## Selection of a crystal by volume per atom among crystals of four elements

Which of 10 crystals of four elements has a volume per atom of 31.13 Å³ within 0.40 Å³? Candidates are calculated one after the other with CHGNet 0.3.0 in the chgnet package. The table below gives the mean atomic mass for each candidate.

```
candidate           mean atomic mass (u)
Ca2ScVO6 (P2_1/c)                   27.2
Ba2LaTaO6 (C2/m)                    69.1
BaZrFe2O6 (R3)                      43.6
Al8CoCuRh2 (Cmmm)                   45.3
TaVCdO6 (Cm)                        48.9
MgGaInO4 (R3m)                      39.0
Sc2AlIn3N6 (P1)                     45.4
Ba2ZrTiO6 (P4/mmm)                  51.0
AlGaIn2P4 (P-42m)                   56.3
Cs2BaZrS4 (P-3m1)                   77.8
```

The selection uses a trend from earlier results for crystals of four elements: where the mean atomic mass is higher, the volume per atom is mostly larger. TaVCdO6 is calculated first and gives 13.04 Å³. Below target. Next is Ba2LaTaO6, with a higher mean atomic mass (69.1 u). Result: 16.60 Å³. Since the value is below the target, Cs2BaZrS4 is chosen next for its higher mean atomic mass of 77.8 u. It yields 31.27 Å³. This is the required crystal. The search is complete after three runs.